Search for a target basal-plane phonon-limited resistivity at 300 K among crystals of space group P4/nmm that contain ruthenium

This section identifies which of 11 crystals of space group P4/nmm that contain ruthenium has a basal-plane phonon-limited resistivity at 300 K of 50.79 μΩ cm, within 2.00 μΩ cm. The basal-plane phonon-limited resistivity at 300 K is calculated for one candidate at a time with PBEsol in the unnamed code. Values of Drude plasma energy for the candidates, obtained in earlier calculations, are collected in the table below.

```
candidate  Drude plasma energy (eV)
PtRu                          7.516
LaRuSi                        3.582
RuSiGe                        3.426
TiRuGe                        3.256
LaRuC                         3.530
TaRuGe                        4.302
PdRu                          7.203
IrRu                          9.566
RhRu                          9.000
NiRu                          6.951
LaGaRu                        2.558
```

For crystals of space group P4/nmm that contain ruthenium, previous results show a lower basal-plane phonon-limited resistivity at 300 K in most cases where the Drude plasma energy is higher. This relation directs the search.

The search begins with RhRu, whose basal-plane phonon-limited resistivity at 300 K comes out as 7.37 μΩ cm.

A result below the target calls for a crystal with a lower Drude plasma energy. The next candidate, TaRuGe (4.302 eV), gives 33.60 μΩ cm.

This is too low, so a crystal with a lower Drude plasma energy is taken next: LaGaRu, whose Drude plasma energy is 2.558 eV. It gives 52.08 μΩ cm.

This crystal is therefore the one sought, and the search ends.